Which of 12 crystals of space group R3m has a maximum atomic spin moment of 1.07 μB, within 0.10 μB? To answer this, the maximum atomic spin moment is calculated for one candidate at a time with PBEsol in VASP.

Earlier calculations provide the volume per atom of every candidate, as listed in the following table.

| candidate | volume per atom (Å³) |
|---|---|
| MnInH3 | 8.0 |
| Fe2AsCl | 14.9 |
| MnHgTe2 | 32.2 |
| Co2CuO4 | 9.3 |
| GaInCuO4 | 11.6 |
| KMnSe2 | 23.4 |
| CoCuPt2 | 13.3 |
| Fe2AsBr | 16.5 |
| MnNiAs2O6 | 11.8 |
| SrEuNF | 17.5 |
| FeAgAsCl | 16.8 |
| Cr3Fe2Se8 | 19.6 |

For crystals of space group R3m, previous results indicate that the volume per atom and the maximum atomic spin moment tend to rise together, a larger volume per atom mostly accompanying a larger maximum atomic spin moment. The next candidate is chosen with this in mind.

The first calculation, for KMnSe2, yields 3.76 μB. This is too high, so the next candidate has a smaller volume per atom: MnNiAs2O6, with 11.8 Å³. It gives 2.87 μB. The result is above the target, which points to a crystal with a smaller volume per atom. Co2CuO4, whose volume per atom is 9.3 Å³, gives 2.28 μB. Too high, so the search moves to a smaller volume per atom. MnInH3, at 8.0 Å³, yields 1.09 μB. Being within the tolerance, this crystal satisfies the search, and no further candidates are examined.